We search 10 crystals of space group Cm for a transverse speed of sound of 3.046 km/s, within 0.060 km/s, using PET-OMat-S calculations in UPET, one candidate after another. Known in advance is the mean atomic mass of each candidate, as listed here:

\begin{tabular}{lr}
\hline
candidate & mean atomic mass (u) \\
\hline
Si6Ge3Sn2C & 52.99 \\
Co2NiRuSi8 & 41.86 \\
Al6Ni3PtRu2 & 61.27 \\
Nb3WC2 & 81.10 \\
Nb3AlC2N2 & 44.72 \\
Si8GeSn3 & 54.45 \\
Zn3HgTe2SeS & 95.37 \\
Zn2Cd3Te2Se2S & 91.32 \\
Zn2Cd3HgS6 & 71.75 \\
AlIn5Sb6 & 110.97 \\
\hline
\end{tabular}

To pick the next candidate, we use a trend seen in earlier results for crystals of space group Cm: a higher mean atomic mass mostly comes with a lower transverse speed of sound.

1. As a first candidate, Zn3HgTe2SeS gives 1.891 km/s.
2. That is too low, so the next candidate should have a lower mean atomic mass: Al6Ni3PtRu2, with 61.27 u. It gives 3.080 km/s.

This crystal matches the target of 3.046 km/s within the tolerance, so it is the one we were looking for.